Our goal is a crystal with a volume per atom of 12.505 Å³, within 0.200 Å³, among 14 crystals that contain nickel. With MACE-MPA-0 in MACE, we calculate one candidate at a time until we find one. The following table shows the known mean atomic mass of all candidates.

```
candidate            mean atomic mass (u)
Fe3Ni2AgPt6 (C2/m)                 130.27
Mn2NiHg3 (P4/mmm)                  128.39
CoNi2IrGe4 (Pm)                     82.38
Ni5Pt (C2/m)                        81.42
ZrAlNi2 (P6_3/mmc)                  58.90
CdNi2Au2Ge (P-6m2)                 116.06
Fe2Ni (cubic Laves)                 56.79
AlNiCu (P3m1)                       49.74
Co6NiRu (Pmm2)                      64.17
InNi3 (Cu3Au type)                  72.72
NiSi (NiAs type)                    43.39
NiRh2Ru (P3m1)                      91.40
NiPd2RuSi4 (Pm)                     60.62
AlNiCu2 (P3m1)                      53.19
```

Among crystals that contain nickel, earlier results show that the volume per atom is mostly larger when the mean atomic mass is higher, which gives us a sensible order in which to test the candidates.

1. The first candidate is CdNi2Au2Ge, and the calculation gives 15.698 Å³.
2. Because the value is above the target, we look for a lower mean atomic mass and take NiPd2RuSi4 (60.62 u). Its result is 13.850 Å³.
3. The result lies above the target. Following the rule of thumb, we pick a crystal whose mean atomic mass is lower, namely AlNiCu (49.74 u), and obtain 12.433 Å³.

That makes this crystal the one sought, and no further candidates need to be checked.